Searching crystals that contain silver for a target Young's modulus

Task: among 9 crystals that contain silver, find one whose Young's modulus is 82.5 GPa, within 5.0 GPa. Candidates are computed one after another. We use PBEsol in the unnamed code. The volumes per atom below are taken from earlier calculations, one per candidate.

\begin{tabular}{lrr}
\hline
candidate & structure & volume per atom (Å³) \\
\hline
InAg5 & R32 & 17.33 \\
CuAgSn2 & P-3m1 & 20.32 \\
Fe3Ag & Cu3Au type & 12.60 \\
YScAg2S4 & Cmm2 & 19.70 \\
GaCd2AgSe3S & Cm & 25.26 \\
Mg2AlAgTe4 & I-42m & 31.59 \\
AlAgSiTeSe3 & P1 & 25.26 \\
TiCu2Ag & I-4m2 & 13.88 \\
NiAgRh2 & I4/mmm & 13.57 \\
\hline
\end{tabular}

The choice rests on earlier results for crystals that contain silver. There, a larger volume per atom mostly comes with a lower Young's modulus.

Fe3Ag is calculated first. Its Young's modulus is 167.6 GPa. The result lies above the target. So we move to a larger volume per atom. YScAg2S4, with 19.70 Å³, gives 92.5 GPa. The linear estimate from the last two results is a volume per atom of about 20.65 Å³. The closest remaining candidate is CuAgSn2, with 20.32 Å³. Its result is 80.1 GPa. This matches the target of 82.5 GPa. The crystal sought is found after three runs.